The question is which strain along [11-20] under uniaxial stress brings the mean nearest-neighbour distance of ZnSiO3 (R32) to 1.8302 Å, with a tolerance of 0.0006 Å. It is answered with PBEsol calculations in VASP. No runs can be made at settings other than 0, +1.5, +3 and +4.5 %.

The initial run is at 0 %. It gives 1.8376 Å.

The first run used the setting at one end of the range. Its value was too high. Only settings on one side are left, so +3 % is next. It gives 1.8300 Å.

With this result the target of 1.8302 Å is met within the tolerance, after two runs in total.

The exact target of 1.8302 Å lies at about +2.92 % when interpolated between the runs.